Selecting among crystals of space group P6_3/mmc by density

There are 11 crystals of space group P6_3/mmc to choose from. The aim is a density of 21.5 g/cm³, within 0.4 g/cm³. Candidates are calculated one after the other with PBEsol+D3(BJ) in VASP 6.6.1.

Before the search, the mean atomic mass is known for all candidates. Here are the values.

| candidate | mean atomic mass (u) |
|---|---|
| Re | 186.2 |
| InSe | 96.9 |
| MoTe2 | 117.0 |
| Li | 6.9 |
| Mg | 24.3 |
| Ni2Si | 48.5 |
| Tc | 97.0 |
| MoSe2 | 84.6 |
| Ti2AlC | 33.7 |
| BN | 12.4 |
| MoS2 | 53.4 |

Among crystals of space group P6_3/mmc, a higher mean atomic mass mostly goes with a higher density. Earlier results show this. We use it to choose the next candidate.

The search begins with InSe, which gives 5.8 g/cm³. The result is too low. The search moves to a higher mean atomic mass. The next candidate is Re, at 186.2 u. It yields 21.7 g/cm³. This value is close enough to 21.5 g/cm³. The search is complete after two runs.